Adjusting the biaxial strain in the (0001) plane until Ti5C2N3 (R-3m) has the required in-plane stress

I looked for the biaxial strain in the (0001) plane at which the in-plane stress of Ti5C2N3 (R-3m) hits 11.0 GPa (tolerance 1.0 GPa), using PBEsol in Quantum ESPRESSO 7.5. Runs are only available at -2, -1, +1 and +2 %.

A first run at −1 % gives −6.4 GPa. So far the result is too low. Because more stretching needs more tensile stress, the setting moves to +1 %, which gives 6.0 GPa. A linear estimate from the last two runs points to about +1.8 %, so I ran the nearest setting, +2 %: 11.5 GPa. That meets the target of 11.0 GPa within the tolerance, so no further runs are needed.

All runs, in the order they were made:

| strain (%) | in-plane stress (GPa) |
|---|---|
| −1 | −6.4 |
| 1 | 6.0 |
| 2 | 11.5 |